This search aims to identify, among 12 crystals of four elements, one whose shear modulus equals 89.55 GPa within 3.00 GPa. The shear modulus of each candidate is computed individually with PET-MAD-S 1.6+D3(BJ) in UPET 0.3.1. The volume per atom of each candidate is known from earlier calculations and is listed below.

```
candidate	volume per atom (Å³)
GaInTeSe (P3m1)	29.77
ZrHfSi2S2 (Imma)	16.56
AlIn4Sb2P3 (R3m)	27.69
Cd3Hg2SeS4 (I-4m2)	25.95
BiSb3Te3Se3 (Cm)	30.33
ZrHf3Si4S4 (I4mm)	16.43
PtSnSe2S2 (Pm)	22.16
Sb4Te4SeS (Cm)	30.18
Ti2BrN2Cl (Pmm2)	17.39
CdAg2SnTe4 (I-42m)	33.38
Sc2Al2GaN5 (C2/m)	9.60
Sb4Te2SeS3 (Pm)	27.89
```

For crystals of four elements, the shear modulus is mostly lower where the volume per atom is larger, according to earlier results. This relation informs the selection.

The first calculation concerns Sc2Al2GaN5. Its shear modulus comes out at 171.74 GPa. To bring the result down, a candidate with a larger volume per atom is needed. The next calculation is for PtSnSe2S2, with a volume per atom of 22.16 Å³, and gives 26.26 GPa. On a linear estimate from the last two results, the target corresponds to a volume per atom of about 16.70 Å³. The nearest remaining candidate is ZrHfSi2S2, with 16.56 Å³. It gives 89.42 GPa. This lies within the tolerance, and the crystal is accordingly the one being looked for.